At which biaxial strain in the (001) plane does the Fermi velocity of TiAl3 (I4/mmm) come to 4.205 ×10⁵ m/s, within 0.060 ×10⁵ m/s? Calculations with LDA in SIESTA 5.4.2 are used to answer this. The crystal structures had been relaxed beforehand with PBEsol. Runs can be performed at -3, -1.5, 0, +1.5 and +3 %, and at no other setting.

Run 1 is made at +3 % and gives 3.929 ×10⁵ m/s. The first run used the extreme setting at one end of the available range, and its value was already too low. Only settings on one side of it could therefore raise the value, and the next run used 0 %, which gave 4.559 ×10⁵ m/s.

The linear estimate from the last two runs is about +1.7 %. The run is made at +1.5 %, the nearest available setting, and gives 4.242 ×10⁵ m/s. This is within the tolerance, and the search was stopped after three runs.